# Using the share of Cd replaced by Zn to reach a given lattice parameter a for CdAu (R-3m)

For CdAu (R-3m), which share of Cd replaced by Zn gives a lattice parameter a of 2.98 Å, to within 0.01 Å? Calculations with PBEsol, run in VASP 6.6.1, will tell us. Calculations are possible at 0, 25, 75 and 100 %, but not at any setting in between.

At 0 %, the first calculation gives 3.01 Å.

At the extreme setting the value is too high. With no setting further out to try, the search has to continue on the opposite side, and 75 % is the next candidate. Its result is 2.91 Å.

From a straight line through the two most recent points, the target lies near 22 %. At 25 %, the nearest available setting, the result is 2.98 Å.

As this falls within the tolerance, we stop the search, having made three runs in total.

For reference, all of the runs are collected in the following table in the order they were made.

| share replaced (%) | a (Å) |
|---|---|
| 0 | 3.01 |
| 75 | 2.91 |
| 25 | 2.98 |